### Finding a crystal with a set ionisation energy among films that contain aluminium

We have 16 films that contain aluminium and want one with an ionisation energy of 5.59 eV, allowing 0.03 eV. Calculations with SCAN in GPAW 26.7.0 are made for one candidate at a time. Before these calculations, the structures were relaxed with a different method, PBE. Earlier calculations give the following values of band gap for the candidates.

```
candidate	crystal structure	film	band gap (eV)
AlGa2As2P(11-20)	P3m1	4.0 Å	2.07
GaAlP2(11-20)	P3m1	7.8 Å	2.08
Al3As2P(11-20)	P3m1	8.0 Å	1.52
Al6As5P(10-10)	P31m	18.1 Å	1.82
ScAlN2(110)	P4/mmm	4.3 Å	1.39
AlGa2As3(11-20)	P3m1	6.1 Å	0.53
AlGa4P5(010)	Imm2	9.7 Å	1.27
Al2Ga3As5(100)	Imm2	6.1 Å	0.54
Al3GaAs3P(010)	Cm	8.0 Å	1.46
AlN(0001)	P6_3/mmc	10.5 Å	3.81
Al2GaAs2P(010)	Imm2	18.0 Å	1.32
AlInS3(10-10)	R-3	7.3 Å	1.81
Ga3AlAs4(010)	Cm	8.1 Å	1.65
AlGa2AsP2(11-20)	P3m1	4.0 Å	2.19
Al2Ga3AsP4(100)	Imm2	7.9 Å	1.62
AlAs(110)	zinc blende	10.1 Å	1.08
```

Among films that contain aluminium, a larger band gap has mostly gone together with a higher ionisation energy in earlier results, and this guides our choice.

Starting with Al2Ga3As5(100), we obtain 5.39 eV. The result is below the target. We therefore try AlAs(110), with a larger band gap of 1.08 eV, and obtain 5.60 eV. This crystal meets the requirement, which completes the search.